We searched 8 crystals of three elements for a lattice thermal conductivity at 300 K of 7.2 W/(m K) within 1.0 W/(m K), calculating one candidate at a time with PBEsol in VASP. The Debye temperature of each candidate is known from earlier calculations and listed below.

```
candidate	elastic Debye temperature (K)
Ga3P2N (I-4m2)	464.78
Sc2AlN3 (P-3m1)	916.33
ZnCd2S3 (P3m1)	248.17
MgZnO2 (P3m1)	467.62
Si2N2O (Cmc2_1)	830.72
YInN2 (I4_1/amd)	514.53
RbLuS2 (R-3m)	271.08
Zn2HgTe3 (I-4m2)	186.47
```

Earlier results show that, for crystals of three elements, the lattice thermal conductivity at 300 K is mostly higher when the Debye temperature is higher. This guides which candidate comes next. For Ga3P2N, the first candidate, the result is 28.5 W/(m K). Too high. Next is ZnCd2S3, with the lower Debye temperature of 248.17 K, giving 8.7 W/(m K). Above the target, hence Zn2HgTe3 next, whose Debye temperature of 186.47 K is lower. Result: 2.3 W/(m K). The search ends without a match. The results so far and the search rule put the wanted Debye temperature between 186.47 K and 248.17 K, and no untried candidate falls in that range. The closest result was that of ZnCd2S3, at 8.7 W/(m K).